## Looking for a target bulk modulus among crystals that contain sulfur

Which of these 15 crystals that contain sulfur has a bulk modulus of 38.2 GPa, within 2.0 GPa? We'll check them one by one, using PBE in VASP. The table below shows the volume per atom for each candidate. We have these from earlier calculations.

| candidate | structure | volume per atom (Å³) |
|---|---|---|
| Ba4SeS3 | Pm-3m | 34.14 |
| Zn3CdS4 | P3m1 | 21.58 |
| Cd4HgS5 | R3m | 26.28 |
| ZnHg2SeS2 | P3m1 | 25.83 |
| MgS2 | R-3m | 20.88 |
| Al5AuS8 | F-43m | 18.73 |
| NbCu3S4 | P-43m | 21.28 |
| Ge2PbS3 | P-3m1 | 22.27 |
| MgZn2SeS2 | P3m1 | 22.27 |
| LiCuAgTeS3I | P1 | 24.75 |
| Cd4TeSeS2 | P3m1 | 29.42 |
| Cd4HgS5 | I-4m2 | 26.28 |
| Al3GaS6 | R3 | 17.81 |
| Sr2PtSO6 | I4/m | 12.25 |
| Be3HgSeS3 | P3m1 | 17.73 |

For crystals that contain sulfur, a larger volume per atom mostly goes with a lower bulk modulus. That is what earlier results show. So it guides our choice.

First candidate: Al3GaS6. Result: 93.0 GPa. That's above the target. We go for a larger volume per atom: Cd4TeSeS2, with 29.42 Å³. Result: 45.1 GPa. Above target. Next is Ba4SeS3, whose volume per atom is larger, at 34.14 Å³. We get 40.2 GPa. That does it. The value for Ba4SeS3 is 40.2 GPa, within range of 38.2 GPa.